Using VASP with PBEsol, we calculate the effective electron mass of one candidate at a time until one of the 14 crystals of four elements comes within 0.02 mₑ of 0.48 mₑ.

Earlier calculations provide the minimum direct gap for all candidates, listed here.

| candidate | minimum direct gap (eV) |
|---|---|
| MgCdGe2O6 (Pmn2_1) | 1.93 |
| KAgH2O2 (Pm) | 1.09 |
| Cs3TaNb2O9 (P4mm) | 2.56 |
| Mg4Te2SeS (P-42m) | 1.77 |
| Zn2AlCuS4 (I-42m) | 1.71 |
| CaTi3Pb2O9 (P4mm) | 2.58 |
| ZnIn2Te2Se2 (C2) | 0.59 |
| AlGa2In3P6 (Pm) | 1.11 |
| Li2ZnCdF6 (R3) | 3.80 |
| CsRbPb2Cl6 (P4/mmm) | 1.83 |
| Al2Ga2InP5 (Imm2) | 1.32 |
| ZnBeSi2As4 (I-42m) | 0.61 |
| La2ScAlO6 (Fm-3m) | 3.15 |
| SnPbBi2O6 (Pmm2) | 0.97 |

We can use what is known about crystals of four elements. In earlier results, those with a larger minimum direct gap mostly had a larger effective electron mass, and we choose the next candidate accordingly.

For MgCdGe2O6, our first candidate, the calculation gives 0.27 mₑ.

To bring the result up, we pick a crystal with a larger minimum direct gap, namely La2ScAlO6 at 3.15 eV. The calculation gives 0.57 mₑ.

A straight line through the last two results puts the target at a minimum direct gap of about 2.78 eV. Of the candidates left, CaTi3Pb2O9 comes nearest, with 2.58 eV, and it gives 0.72 mₑ.

This is a reminder that minimum direct gap is only a guide. The result for CaTi3Pb2O9 went the wrong way, and the search goes on. To bring the result down, we pick a crystal with a smaller minimum direct gap, namely Cs3TaNb2O9 at 2.56 eV. The calculation gives 0.47 mₑ.

This crystal is the one we were looking for, since its result lies within the tolerance of the target.